Among 13 crystals of 5 elements, the aim is to find one with a volume per atom of 26.222 Å³, within 0.500 Å³. The volume per atom is calculated with SevenNet-l3i5+D3(BJ) in SevenNet, one candidate at a time. The mean atomic mass is already known for every candidate. The table below lists it.

\begin{tabular}{lrr}
\hline
candidate & structure & mean atomic mass (u) \\
\hline
BaSrTiSnO6 & P4mm & 48.75 \\
YAl2Ga2InN6 & C2 & 40.10 \\
CsRbNaScF6 & F-43m & 40.03 \\
BaSrLaRuO6 & R3 & 56.09 \\
LiTaNbAgO6 & R3 & 48.47 \\
ZnCu2SnSeS3 & C2 & 60.79 \\
Zn2Cd2TeSe2S & R3m & 84.15 \\
CsLiTaNbO6 & R3m & 50.97 \\
Al2GaIn3Se4S2 & Cm & 70.68 \\
KNa3Ta2Nb2O12 & P-4m2 & 42.39 \\
LaYScAlO6 & R3 & 39.57 \\
BaSrTiSnO6 & I-4 & 48.75 \\
Cs2CdSeSO6 & R3m & 53.20 \\
\hline
\end{tabular}

In crystals of 5 elements, the volume per atom has mostly increased with the mean atomic mass in earlier results. The search relies on this tendency when choosing candidates. The calculation begins with YAl2Ga2InN6 and yields 12.807 Å³. The result is below the target. Moving to a higher mean atomic mass leads to Zn2Cd2TeSe2S, whose mean atomic mass is 84.15 u. The calculation gives 26.147 Å³. This crystal meets the target of 26.222 Å³ within the tolerance. Two runs were needed in total.